We want a crystal with a longitudinal speed of sound of 5.89 km/s, to within 0.10 km/s, from a list of 11 crystals of two elements. The calculations, with PBEsol in GPAW, go one candidate at a time.

The mean atomic mass of every candidate is already known and is listed in the table below.

```
candidate,structure,mean atomic mass (u)
Al7Ru,Cmmm,36.24
ScPt3,Cu3Au type,157.55
Si2Sn,I-4m2,58.29
HfB2,P6/mmm,66.70
TaSe4,P4/mcc,99.37
Rh2Sb,antifluorite,109.19
NbCo3,Cu3Au type,67.43
NiF2,rutile,32.23
V2Al,I4/mmm,42.96
HfC,NiAs type,95.25
BAs,zinc blende,42.87
```

Previous results for crystals of two elements point to a pattern. Those with a higher mean atomic mass tend to have a lower longitudinal speed of sound, and this pattern steers the search. First in line is BAs, with a result of 7.73 km/s. The last result lies above the target, which calls for a higher mean atomic mass. The candidate HfC, at 95.25 u, yields 5.85 km/s. The target of 5.89 km/s has now been reached closely enough, and this crystal ends the search after two runs.